Which of 13 crystals that contain cobalt has a formation energy of −0.492 eV/atom, within 0.030 eV/atom? The formation energy is calculated with PBEsol in VASP 6.6.1, one candidate at a time. Already known for all candidates is the mean atomic mass, listed here:

```json
[
  {"candidate": "Co6NiPt", "structure": "P4/mmm", "mean atomic mass (u)": 75.9},
  {"candidate": "CoNi3", "structure": "R-3m", "mean atomic mass (u)": 58.8},
  {"candidate": "LiCoPO4", "structure": "I-4", "mean atomic mass (u)": 23.0},
  {"candidate": "Al4Co", "structure": "I4/m", "mean atomic mass (u)": 33.4},
  {"candidate": "Al4CoNiRh2", "structure": "P4/mmm", "mean atomic mass (u)": 53.9},
  {"candidate": "Ga3Co", "structure": "P4_2/mnm", "mean atomic mass (u)": 67.0},
  {"candidate": "Co2Ni3Pd2Pt", "structure": "Pmm2", "mean atomic mass (u)": 87.7},
  {"candidate": "FeCoPt2", "structure": "Pmmm", "mean atomic mass (u)": 126.2},
  {"candidate": "Co3RuSi8", "structure": "Pmmm", "mean atomic mass (u)": 41.9},
  {"candidate": "Fe3Co3Pt2", "structure": "Pmmm", "mean atomic mass (u)": 91.8},
  {"candidate": "VCo3", "structure": "I4/mmm", "mean atomic mass (u)": 56.9},
  {"candidate": "Fe3CoB4", "structure": "C222", "mean atomic mass (u)": 33.7},
  {"candidate": "InCoCu", "structure": "P6_3/mmc", "mean atomic mass (u)": 79.1}
]
```

The choice is guided by earlier results. For crystals that contain cobalt, a higher mean atomic mass mostly means a higher formation energy.

FeCoPt2 is calculated first and gives −0.140 eV/atom. The result is above the target, so we pick a crystal with a lower mean atomic mass. This is Fe3Co3Pt2, with 91.8 u. It yields −0.080 eV/atom. Contrary to the rule of thumb, Fe3Co3Pt2 moved the result away from the target. The mean atomic mass does not account for everything. More candidates follow. Since the result is too high, the next choice is Ga3Co, with a lower mean atomic mass of 67.0 u. The calculation gives −0.306 eV/atom. A straight line through the two latest results hits the target at a mean atomic mass of roughly 46.6 u. The best match left is Co3RuSi8 with 41.9 u. Its value is −0.510 eV/atom. The result matches the target within the tolerance. The search ends with this crystal after four runs.